Calculations with r2SCAN in VASP 6.6.1 are carried out at several settings of biaxial strain in the (111) plane in order to determine where the phonon-limited electron mobility at 300 K in the strained plane of LiZnP (half-Heusler) reaches 277 cm²/(V s), within 2 cm²/(V s). The mobility also draws on other calculations: HSE06 bands from VASP, and GGA electron–phonon couplings from Quantum ESPRESSO. Calculations are available only at the following settings: -3, -2, -1 and 0 %.

Starting at -1 %, the value obtained is 254 cm²/(V s). As the value is too low and its dependence on the setting is not yet known, the next run is made at -2 %, with the result 264 cm²/(V s). A straight line through the last two runs reaches the target at about -3.3 %. The nearest available setting is -3 %, which gives 276 cm²/(V s). This value agrees with the target of 277 cm²/(V s) within the tolerance, so no further run is required.